Using WC in Quantum ESPRESSO, I searched 12 crystals that contain potassium for a minimum direct gap of 2.16 eV, within 0.20 eV, one calculation at a time.

The table below lists the mean nearest-neighbour distance for every candidate, taken from earlier calculations.

| candidate | structure | mean nearest-neighbour distance (Å) |
|---|---|---|
| KLiHgTe2 | I-4m2 | 3.04 |
| KCdF3 | cubic perovskite | 2.38 |
| CsK2P | Heusler | 3.49 |
| KSbF6 | Fm-3m | 2.00 |
| K3Sb | Fm-3m | 3.62 |
| KZnF3 | cubic perovskite | 2.20 |
| K2LaAgCl6 | Fm-3m | 2.89 |
| KLiZnTe2 | I-4m2 | 2.91 |
| K3P | Fm-3m | 3.39 |
| K2BaGeO4 | I-4 | 2.11 |
| CsK2Bi | Heusler | 3.77 |
| KLiCdTe2 | I-4m2 | 3.02 |

In earlier results for crystals that contain potassium, a larger mean nearest-neighbour distance is mostly paired with a smaller minimum direct gap. I used that pattern to decide which candidate to try. I began with KSbF6 and got 5.30 eV. The value is too high, so the next candidate has a larger mean nearest-neighbour distance: KLiCdTe2, at 3.02 Å, giving 1.30 eV. The linear estimate from the last two results is a mean nearest-neighbour distance of about 2.80 Å. K2LaAgCl6, with 2.89 Å, is nearest among those left and gives 3.79 eV. That is too high, so next comes a crystal with a larger mean nearest-neighbour distance: KLiZnTe2, with 2.91 Å. It gives 1.55 eV. The window I ended up with runs from 2.89 Å to 2.91 Å. That is where the mean nearest-neighbour distance of the crystal I wanted ought to fall, given the rule I followed and the numbers from four runs. But none of the candidates I had yet to try has a mean nearest-neighbour distance inside it. The closest was KLiZnTe2, at 1.55 eV.